Selecting from crystals that contain silicon by minimum direct gap

This brief records a search among 12 crystals that contain silicon for a minimum direct gap of 2.0 eV (tolerance 0.2 eV). Each candidate is calculated in turn with VASP at the HSE06 level. The crystal structures had been relaxed beforehand with PBEsol. The mean atomic mass of each candidate is already known and is listed below.

```
candidate         structure  mean atomic mass (u)
Zr2TiSiO8             I-4m2                    32
Si3GeO8                 R3m                    24
SiSe2                P3_221                    62
Si2SnO6                C222                    30
SiC2O6                 C222                    16
Li4MgZnSiGeO8            Pm                    22
Zr3SiO8                Cmmm                    36
HfPdSi         half-Heusler                   104
Si4Ge                  R-3m                    37
AlCuSi2O6              C2/c                    24
Ti3SiO8                C2/m                    25
Si5CN8                F-43m                    19
```

For crystals that contain silicon, previous results indicate that the minimum direct gap is mostly smaller where the mean atomic mass is higher. The choice of candidates is guided accordingly.

Calculation begins with Li4MgZnSiGeO8, which gives 5.8 eV.

Since the value exceeds the target, the next candidate has a higher mean atomic mass. This is Si4Ge (37 u), which yields 2.0 eV.

The result for Si4Ge, 2.0 eV, is within tolerance, completing the search after two runs.